From a set of 14 crystals that contain aluminium, a crystal with a minimum direct gap of 1.864 eV is sought, with a tolerance of 0.100 eV. The minimum direct gap is computed for one candidate at a time using PBE in VASP. The formation energy of each candidate is known from earlier calculations and is listed below.

```
candidate,structure,formation energy (eV/atom)
AlGa3In4N8,P-4,-0.26
Al4GaN5,R3m,-1.20
Al4SbAs2P,P3m1,-0.39
MgAl2SnO6,R32,-2.40
Al3GaIn2N6,P31m,-0.67
YScAl2O6,R3,-3.21
Rb6AlGaO6,Cm,-1.73
Al6GaAs6N,Imm2,-0.44
ScAl2InCd2O8,Pm,-2.21
Sc2AlBN4,Cm,-1.14
Y2Al5BN8,P3m1,-1.07
Al4Sb2AsP,P-42m,-0.31
Al2CuAgO4,P-6m2,-2.03
YScAl2N4,Cmmm,-1.19
```

In earlier results for crystals that contain aluminium, those with a higher formation energy have mostly shown a smaller minimum direct gap. The search makes use of this relation when selecting candidates. Al6GaAs6N is taken as the first candidate. The calculated minimum direct gap is 0.959 eV. The value lies below the target. The search therefore moves to YScAl2N4, whose formation energy of −1.19 eV/atom is lower, and obtains 0.837 eV. Against the expected trend, YScAl2N4 lies further from the target than before. The formation energy evidently does not determine the result alone, and the search proceeds. As the result is too low, a candidate with a lower formation energy is taken next. For Al2CuAgO4 (−2.03 eV/atom), the calculation gives 1.817 eV. At 1.817 eV, the value for Al2CuAgO4 is sufficiently close to 1.864 eV, completing the search after three runs.